The task here is to find the share of Al replaced by In at which Al2PN (P3m1) has a lattice parameter a of 3.4926 Å, allowing 0.0200 Å either way. The calculations use PBE in the unnamed plane-wave code. I can only run the calculation at the following settings: 0, 16.7, 66.7, 83.3 and 100 %.

At 16.7 % the calculation gives 3.5274 Å. Since the result lies above the target and one run says nothing about the direction, I add a run at 83.3 %, which gives 3.7836 Å. If I draw a straight line through the last two results, it meets the target near 8 %. I run the closest available setting, 0 %, and obtain 3.4869 Å. This result lies within the tolerance of the target value, so no further run is needed.

I collect every run described above in the following table, in the order in which they were made.

```
share replaced (%)   a (Å)
16.7                3.5274
83.3                3.7836
0                   3.4869
```